The task is to find the biaxial strain in the (100) plane at which TiGa3 (I4/mmm) has a Fermi velocity of 5.480 ×10⁵ m/s, give or take 0.010 ×10⁵ m/s. We use PBE in CP2K 2026.2 and try one setting after another. Only -0.8, 0, +0.8 and +1.6 % are available as settings for the runs, and any answer must be chosen from among them.

At 0 %, the starting point of the search, the result is 5.452 ×10⁵ m/s. This is too low, but from a single run we cannot yet tell which way to go, so we make a second run at +0.8 %. It gives 5.515 ×10⁵ m/s. No setting hits the target 5.480 ×10⁵ m/s within the tolerance. It lies between the results for 0 % and +0.8 %, two neighbouring settings, and 0 % is the nearer of them, with 5.452 ×10⁵ m/s. A straight line between those two results would meet the target at about +0.36 %.